**A crystal with a chosen mean nearest-neighbour distance from among crystals of space group R3m that contain selenium**

Among 9 crystals of space group R3m that contain selenium, we look for one whose mean nearest-neighbour distance comes to 2.80 Å within 0.02 Å, calculating the mean nearest-neighbour distance with r2SCAN+D4 in VASP 6.6.1 for one candidate after another.

The mean atomic mass is already known for every candidate and is listed in the table below.

```
candidate    mean atomic mass (u)
Ga2SeS                      62.62
GaSbTe2Se                  105.13
Mg4CdSe2S3                  46.38
ZnCdSeS                     72.21
Be4CdSe2S3                  40.26
InBiSe3                    112.14
GaSe                        74.35
InSbSe3                     94.70
Zn2Cd2Te3Se                102.17
```

Earlier results for crystals of space group R3m that contain selenium show that those with a higher mean atomic mass mostly have a larger mean nearest-neighbour distance as well, and this guides the choice among the candidates.

1. A first calculation, for GaSe, gives 2.44 Å.
2. Being too low, this points towards a higher mean atomic mass. The candidate InBiSe3, with a mean atomic mass of 112.14 u, gives 2.79 Å.

This meets the target 2.80 Å within the tolerance, and the search among the crystals concludes after two runs.